To find which of 11 crystals of space group R3m has a maximum zone-centre phonon frequency without LO shift of 238 cm⁻¹ within 20 cm⁻¹, we run PET-OMat-S calculations in UPET, one candidate at a time.

For guidance, the table below gives the known mean atomic mass of every candidate.

\begin{tabular}{lr}
\hline
candidate & mean atomic mass (u) \\
\hline
LiAlTe2 & 72.3 \\
InAu2BiSb2 & 160.2 \\
In2AsN & 79.6 \\
Si7Sn3 & 55.3 \\
MgZn4Se4S & 63.4 \\
MgCoO2 & 28.8 \\
Be3CdSeS3 & 39.3 \\
Sc3AlInN5 & 34.7 \\
TiNbMoC2 & 52.1 \\
Ni3IrSn4 & 105.4 \\
Cu5Se2S3 & 57.2 \\
\hline
\end{tabular}

Among crystals of space group R3m, earlier results indicate that the mean atomic mass and the maximum zone-centre phonon frequency without LO shift tend to move in opposite directions. This is used to guide the choice.

1. The search opens with Be3CdSeS3, and its maximum zone-centre phonon frequency without LO shift is 606 cm⁻¹.
2. Too high, so a higher mean atomic mass is called for. The next choice is Ni3IrSn4, at 105.4 u, and it yields 216 cm⁻¹.
3. The value falls short, so we move to In2AsN, with a lower mean atomic mass of 79.6 u, and obtain 449 cm⁻¹.

The search ended without a match. Going by the results so far and the rule that guided the search, the wanted crystal should have a mean atomic mass between 79.6 u and 105.4 u, but none of the untried candidates falls in that range. The closest result was that of Ni3IrSn4, at 216 cm⁻¹.